What biaxial strain in the (11-20) plane brings TiNbCo8W2 (P3m1) to the wanted volume per atom

We look for the biaxial strain in the (11-20) plane that brings the volume per atom of TiNbCo8W2 (P3m1) to 11.885 Å³, allowing a deviation of 0.020 Å³. Each run uses PBEsol in VASP. The available settings are 0, +0.75, +1.5 and +2.25 %, and no other values can be run.

The first run, at 0 %, gives 11.767 Å³. The value so far is too low. Since stretching a crystal usually gives it more volume, the next setting to try is +0.75 %, which gives 11.878 Å³. At +0.75 %, the value is 11.878 Å³, which meets the target of 11.885 Å³. The search took two runs.